# AlBN2 (Pmma): setting the density by means of the pressure

To determine the pressure at which AlBN2 (Pmma) attains a density of 2.619 g/cm³, within 0.010 g/cm³, a series of rev-vdW-DF2 calculations was carried out in VASP. Calculations are available only at 0, 1.5, 3 and 4.5 GPa, so the search is confined to these settings.

A first run at 0 GPa produces 2.341 g/cm³. Because pressure raises the density, a result that is too low points to the side of the range where 1.5 GPa lies, and the run at that setting gave 2.456 g/cm³. A straight line through the last two results reaches the target at about 3.6 GPa. The nearest available setting is 3 GPa, which gives 2.543 g/cm³. According to a linear estimate from the last two runs, the target lies near 4.3 GPa. At 4.5 GPa, the nearest setting available, the calculation yields 2.614 g/cm³. That result falls within the tolerance, which brought the search to an end.